# Finding the share of Pd replaced by Co that gives Pd (fcc) a chosen lattice parameter a

The question here is at which share of Pd replaced by Co the lattice parameter a of Pd (fcc) reaches 3.78 Å, within 0.02 Å. I answered it with PBE calculations in Quantum ESPRESSO. We were limited to runs at 0, 25, 50, 75 and 100 %.

The first run, at 75 %, gives 3.66 Å. This value is too low. One run does not show which way to go. So a second run is made at 100 %. It gives 3.52 Å. A linear estimate from the last two runs puts the target near 54 %. The closest setting I can use is 50 %. The result there is 3.77 Å. This result is within the tolerance of the target. The search ends here.